### Finding the share of Si replaced by Ge at which SiC (zinc blende) reaches a given density

Using r2SCAN in VASP 6.6.1, we search for the share of Si replaced by Ge at which the density of SiC (zinc blende) lies within 0.10 g/cm³ of 5.31 g/cm³. We are restricted to the settings 0, 25, 50, 75 and 100 %, and no other runs can be performed.

At 0 %, the starting point, the result is 3.22 g/cm³.

The first run sat at the very edge of the available settings, and its value came out too low. That leaves only one direction in which to move, so the next run uses 50 %. The result is 4.63 g/cm³.

A straight line through the last two runs reaches the target at about 74 %. The nearest available setting is 75 %, and it gives 5.25 g/cm³.

At 75 % we obtain 5.25 g/cm³, within the tolerance of the target, and the search is complete after three runs.